The goal is a lattice parameter a of 4.03 Å, with a tolerance of 0.02 Å, among 10 crystals with the cubic perovskite structure that contain fluorine. We work through them one by one with PET-MAD-S 1.6 calculations in UPET 0.3.1. The mean atomic mass of every candidate is known in advance, so here it is.

```
candidate  mean atomic mass (u)
RbZnF3                    41.57
CsCaF3                    46.00
CsSnF3                    61.72
KZnF3                     32.29
KCdF3                     41.70
CsMgF3                    42.84
ZnAgF3                    46.05
CsZnF3                    51.06
RbCdF3                    50.97
KMgF3                     24.08
```

Earlier results for crystals with the cubic perovskite structure that contain fluorine show that those with a higher mean atomic mass mostly have a larger lattice parameter a. That gives us a way to choose the next candidate.

Let's begin with KMgF3. Its lattice parameter a is 3.98 Å.

The value is below the target, so we move to KZnF3, with its higher mean atomic mass of 32.29 u. It gives 4.04 Å.

This result falls within the tolerance, which makes this crystal the one being looked for.